# Crystals that contain phosphorus: screening by maximum zone-centre phonon frequency without LO shift

The aim is a maximum zone-centre phonon frequency without LO shift of 970.1 cm⁻¹, within 30.0 cm⁻¹, among 10 crystals that contain phosphorus. Each candidate gets its own LDA calculation in GPAW 26.7.0. Below, each candidate with its mean atomic mass, which is known beforehand.

| candidate | structure | mean atomic mass (u) |
|---|---|---|
| Al2InAs2P | I-4m2 | 58.27 |
| GaAlP2 | P3m1 | 39.66 |
| AlBPN | P-6m2 | 20.69 |
| In2AsP | P-4m2 | 83.88 |
| InBPN | P-6m2 | 42.65 |
| In3Sb2P | Imm2 | 103.16 |
| SrCuP | P6_3/mmc | 60.71 |
| In3SbP2 | P3m1 | 88.03 |
| Al3InP4 | P-43m | 39.96 |
| GaInP2 | P3m1 | 61.62 |

Among crystals that contain phosphorus, a higher mean atomic mass has mostly gone with a lower maximum zone-centre phonon frequency without LO shift in earlier results, so the choice is made with that in mind.

1. Starting with In2AsP, the result is 305.9 cm⁻¹.
2. Too low. Next is AlBPN, which has a lower mean atomic mass (20.69 u), giving 1036.2 cm⁻¹.
3. The result lies above the target, so the search moves to a higher mean atomic mass. Al3InP4, at 39.96 u, gives 431.0 cm⁻¹.
4. Below target, so the next pick is GaAlP2, whose mean atomic mass, 39.66 u, is lower. Result: 441.8 cm⁻¹.

Result of this search: none. From the four runs and the rule that steered them, the wanted crystal should have a mean atomic mass of at least 20.69 u and at most 39.66 u. Checking the untried candidates turned up none in that range. Of the results obtained, the closest was AlBPN's, 1036.2 cm⁻¹.